## Screening crystals of four elements for a target band gap

The task in this entry is to find, among 10 crystals of four elements, one whose band gap is 6.02 eV within 0.20 eV. Each candidate is calculated separately with HSEsol in VASP. The structures used here had been relaxed beforehand with r2SCAN, not with the method of the calculations themselves. I list the candidates with their mean atomic mass, which is known in advance.

```json
[
  {"candidate": "LiPbBO4", "structure": "I-4", "mean atomic mass (u)": 41.28},
  {"candidate": "SrTiPb2O6", "structure": "P4mm", "mean atomic mass (u)": 64.59},
  {"candidate": "Ta2Nb4AsP5", "structure": "Cm", "mean atomic mass (u)": 80.28},
  {"candidate": "ScTaN2O", "structure": "Cmmm", "mean atomic mass (u)": 53.98},
  {"candidate": "Cu2HgSiTe4", "structure": "I-42m", "mean atomic mass (u)": 108.27},
  {"candidate": "Ba2ScNbO6", "structure": "P4/mmm", "mean atomic mass (u)": 50.85},
  {"candidate": "Y2ScGaN4", "structure": "Pm", "mean atomic mass (u)": 43.56},
  {"candidate": "Ba2SrHf3O9", "structure": "Cmmm", "mean atomic mass (u)": 69.45},
  {"candidate": "Mg2HfGeO6", "structure": "R3", "mean atomic mass (u)": 39.57},
  {"candidate": "Rb2AgSbCl6", "structure": "Fm-3m", "mean atomic mass (u)": 61.33}
]
```

For crystals of four elements, earlier results show that a smaller band gap mostly comes with a higher mean atomic mass. This guides my choice among the candidates.

For Y2ScGaN4, the first candidate, the result is 2.66 eV. Since the result lies below the target, I choose a candidate with a lower mean atomic mass. It is Mg2HfGeO6 (39.57 u), and the result is 6.11 eV. So this is the crystal the search was meant to find.